**Picking a crystal from the crystals of four elements by its effective hole mass**

Using r2SCAN in VASP 6.6.1, I compute the effective hole mass of one candidate after another among 12 crystals of four elements until one is at 0.720 mₑ to within 0.060 mₑ.

Earlier calculations give the following minimum direct gaps for the candidates:

| candidate | minimum direct gap (eV) |
|---|---|
| Ga4CdSb4Se (R3m) | 0.37 |
| KAs4BrO6 (P6/mmm) | 3.81 |
| YGaIn4N6 (P3) | 1.06 |
| ScAlB2N4 (P3m1) | 2.28 |
| Na3ScBr4F2 (I4/mmm) | 4.13 |
| MgZnCdO3 (Cmc2_1) | 1.45 |
| Ga4SeC2S (I-4) | 1.78 |
| TiSnPb2O6 (R3m) | 3.13 |
| GaIn2As2P (I-4m2) | 0.50 |
| MgAlGaO4 (R3m) | 3.68 |
| Na2GaInS4 (I-4) | 2.86 |
| CsLiZnF4 (P4/mmm) | 5.95 |

Earlier results for crystals of four elements show that those with a larger minimum direct gap mostly have a larger effective hole mass. I use this to choose the next candidate.

First run: MgAlGaO4, with an effective hole mass of 1.138 mₑ. That is too high, so next is a crystal with a smaller minimum direct gap: Na2GaInS4, at 2.86 eV. It gives 0.714 mₑ. Close enough to 0.720 mₑ. This is the one.